**Finding the pressure that gives Zn3P2 (Ia-3) a set minimum direct gap**

The minimum direct gap of Zn3P2 (Ia-3) depends on the pressure. We look for the setting that gives 0.324 eV, within 0.010 eV. Each run uses PBEsol in SIESTA 5.4.2. The geometries are those relaxed with r2SCAN, not with the method used for the values. Our data set gives results at 0, 5, 10 and 15 GPa only.

The search starts at 0 GPa, with a result of 0.411 eV. The first run used a setting at one end of the range and gave a value that is too high. Only settings on one side remain. The next run therefore uses 5 GPa, which gives 0.319 eV. The result is within the tolerance, so no further run is needed. To hit 0.324 eV exactly, the setting would be about 4.73 GPa, by interpolation between the runs.